Target for this search: a strain normal to the plane of −0.731 % for Te (P3_221), within 0.200 %, set by choosing the biaxial strain in the (11-20) plane. The runs are done with LDA in CP2K 2026.2. The available settings are -2, -1, +1 and +2 %, and runs at settings in between are not possible.

The search begins at −1 %, which gives 0.887 %. The value so far is too high. Because a crystal that is stretched in a plane usually gets thinner across it, the next run uses +2 %, which gives −1.619 %. A straight line through the last two runs reaches the target at about +0.9 %. The nearest available setting is +1 %, which gives −0.838 %. With this result inside the tolerance, no further runs are needed.

All of the runs mentioned above appear in the following table, in the order they were carried out.

| strain (%) | normal strain (%) |
|---|---|
| −1 | 0.887 |
| 2 | −1.619 |
| 1 | −0.838 |